Task: among 9 crystals of space group P6_222, find one with a Young's modulus of 100.8 GPa ± 9.0 GPa. Each candidate is calculated separately with PET-OMAD-S in UPET 0.3.1. The formation energy of each candidate is known from earlier calculations:

```
candidate  formation energy (eV/atom)
MoPb2                           0.678
WSn2                            0.413
TaSi2                          −0.582
WPb2                            1.044
SrPt2Si                        −0.981
WSi2                           −0.387
NbGe2                          −0.452
MoSn2                           0.100
MoSi2                          −0.576
```

Guide for the choice: in earlier results for crystals of space group P6_222, the Young's modulus was mostly lower where the formation energy was higher.

We start with SrPt2Si and obtain 117.9 GPa. Above the target. Next is TaSi2, whose formation energy is higher at −0.582 eV/atom, with a result of 308.6 GPa. TaSi2 gives a result further from the target than its formation energy would suggest. The formation energy is not all that counts, and the search goes on. Since that is too high, WPb2, with a higher formation energy of 1.044 eV/atom, is next. Result: 104.8 GPa. This is the crystal that was looked for. Total: three runs.